## Finding the right pressure for the lattice parameter c of K3ICl2 (P-6m2)

For K3ICl2 (P-6m2), we want a lattice parameter c of 11.39 Å (within 0.02 Å) and ask which pressure gives it. Calculations with LDA in VASP were used to find out. The calculations could be done at 0, 2, 4, 6 and 8 GPa only.

At 2 GPa, the result is 11.60 Å. Our current value is too high. From physics we expect that pressure usually shortens the lattice parameters. Following that, we chose 6 GPa, and it gave 11.40 Å. This is close enough to 11.39 Å, and we are done after two runs.